At which share of Ga replaced by Al does the effective electron mass of Ga5Sb4As (Cm) come to 0.219 mₑ within 0.020 mₑ? This was determined from a series of r2SCAN calculations performed with VASP. Runs are available at 0, 20, 60, 80 and 100 % and at no other settings.

The first run, at 60 %, gives 0.178 mₑ. The value falls short of the target. To establish the direction of change, we ran a second calculation at 80 %, which yields 0.231 mₑ. This lies within the tolerance, and the search ends here. An interpolation of the results places the exact target of 0.219 mₑ at about 75.5 %.